Target: a mean nearest-neighbour distance of 2.088 Å ± 0.030 Å for LiF (rock salt), by adjusting the share of Li replaced by Na. Calculations: PBEsol, Quantum ESPRESSO 7.5. Runs are restricted to 0, 33.3, 66.7 and 100 %, and no other settings can be requested.

We start at 0 % and obtain 2.003 Å. 66.7 % is tried next and gives 2.162 Å. It was the only direction left, because the first run used an extreme setting and its value was too low.

A straight line through the last two runs reaches the target at about 36 %. The nearest available setting is 33.3 %, which gives 2.020 Å. Between 33.3 % and 66.7 % there is no further setting, and the target 2.088 Å lies between their results. Neither is within the tolerance. The closest result is 2.020 Å, from 33.3 %. Interpolating linearly, the target would be met at about 49 %.